The aim is a crystal among 9 crystals that contain yttrium whose elastic constant C11 is 78.6 GPa, within 8.0 GPa. The elastic constant C11 is obtained with PET-OMat-S in UPET 0.3.1 for one candidate after another.

Earlier calculations give the mean nearest-neighbour distance for every candidate, as listed below.

```
candidate         mean nearest-neighbour distance (Å)
Y3In2N5 (R-3m)                                   2.41
YSb (rock salt)                                  3.10
GdYBi2 (R-3m)                                    3.18
YPt4B (P6/mmm)                                   2.45
Y3Sc2InN6 (P3m1)                                 2.36
YFeBi2O6 (R3)                                    2.14
Y2AlN3 (I4/mmm)                                  2.13
Y2CoAgBi2 (R3m)                                  2.78
YScGe (I4/mmm)                                   2.96
```

Earlier results for crystals that contain yttrium show that those with a larger mean nearest-neighbour distance mostly have a lower elastic constant C11. This trend guided the choice of candidates.

YFeBi2O6 comes first and gives an elastic constant C11 of 166.6 GPa. Too high, so the search moves to a larger mean nearest-neighbour distance. YPt4B, with 2.45 Å, gives 289.1 GPa. The result for YPt4B moved away from the target, against the rule of thumb. So the mean nearest-neighbour distance is not all that counts, and the search goes on. With the value too high, the next candidate is GdYBi2, with a larger mean nearest-neighbour distance (3.18 Å). It yields 83.5 GPa. This is the crystal sought. The search took three runs.